# A wanted volume per atom among crystals that contain lanthanum: work so far

The question is which of 9 crystals that contain lanthanum has a volume per atom of 13.5 Å³, within 0.7 Å³. I answer it by calculating the candidates one after another with MACE-MPA-0 in MACE.

The candidates are listed below with their known values of mean atomic mass.

| candidate | structure | mean atomic mass (u) |
|---|---|---|
| LaTiSeO2 | P4/mmm | 60 |
| LaDyRu6BC3 | P-6m2 | 80 |
| LaNi2Ge2 | I4/mmm | 80 |
| La4P2S3 | P-6m2 | 79 |
| La3Sc | Imm2 | 115 |
| LaRu2Si2 | I4/mmm | 79 |
| NaLaHf2O6 | Amm2 | 61 |
| La2YAl3O9 | P-3m1 | 39 |
| LaGa2BiO6 | R32 | 58 |

For crystals that contain lanthanum, the volume per atom is mostly larger where the mean atomic mass is higher, according to earlier results. This guided my choice.

The first calculation, for LaRu2Si2, gives 18.0 Å³.

Above target, so the next candidate is NaLaHf2O6, with a lower mean atomic mass of 61 u. It gives 13.9 Å³.

This crystal is the one that matches the target of 13.5 Å³, so the search is complete.